This run series determines the biaxial strain in the (010) plane at which the mean nearest-neighbour distance of GePbSeS (Pmc2_1) reaches 2.524 Å, within 0.001 Å. Each run is a PBEsol calculation in VASP. The available settings are limited to -1.5, -1, -0.5 and 0 %.

The starting setting is -1.5 %. The calculated value there is 2.520 Å.

The current value is too low. It is known that stretching a crystal usually moves its atoms apart. The search therefore moves to -1 %, which gives 2.524 Å. The target of 2.524 Å is reached within the tolerance. The search stops after two runs.